**Selection of a crystal by volume per atom from crystals that contain gallium**

Among 11 crystals that contain gallium, the search looks for a volume per atom of 20.3 Å³, allowing 0.6 Å³. Each candidate is calculated separately with SCAN in VASP 6.6.1. Candidates, with their mean atomic mass as already known:

| candidate | structure | mean atomic mass (u) |
|---|---|---|
| ScAl2Ga2N5 | R3m | 30.8 |
| YGa3 | Cu3Au type | 74.5 |
| Al3Ga2P5 | I-4m2 | 37.5 |
| AlGaBi2 | P3m1 | 128.7 |
| SrGa2Ir3 | P6/mmm | 134.0 |
| SrGa2Au3 | P6/mmm | 136.3 |
| Al3Ga2InP5N | Cm | 42.0 |
| GaB3P4 | P-43m | 28.3 |
| GaIn3As4 | P-43m | 89.2 |
| GaAl3N4 | R-3m | 25.8 |
| Sc3Al2GaN6 | Cm | 28.5 |

Previous results on crystals that contain gallium indicate that the volume per atom is mostly larger when the mean atomic mass is higher. This trend directs the search. Run 1: GaB3P4, with a volume per atom of 13.6 Å³. This is too low, so the next candidate has a higher mean atomic mass: GaIn3As4, with 89.2 u. It gives 26.7 Å³. The value is too high. The candidate Al3Ga2P5 has a lower mean atomic mass, 37.5 u, and its result is 20.3 Å³. The crystal meets the criterion, so no further candidate is needed. Total: three runs.